## ZrSe2 (CdI2 type): reaching a target volume per atom by varying the biaxial strain in the (0001) plane

This entry searches for the biaxial strain in the (0001) plane at which ZrSe2 (CdI2 type) has a volume per atom of 25.096 Å³, within 0.040 Å³. All runs use r2SCAN+D3(BJ) in GPAW 26.7.0. Runs are available only at -2.25, -1.5, -0.75 and 0 %.

At 0 %, the first run gives 25.380 Å³. So far the value is too high. The search moves to −1.5 % because stretching a crystal usually gives it more volume. Result: 24.787 Å³. The last two runs, joined by a straight line, point to about −0.72 %. The closest available setting is −0.75 %, which gives 25.080 Å³. This meets the target of 25.096 Å³. No further runs.

The runs above are collected in the following table, oldest first.

```
strain (%)  volume per atom (Å³)
0                         25.380
−1.5                      24.787
−0.75                     25.080
```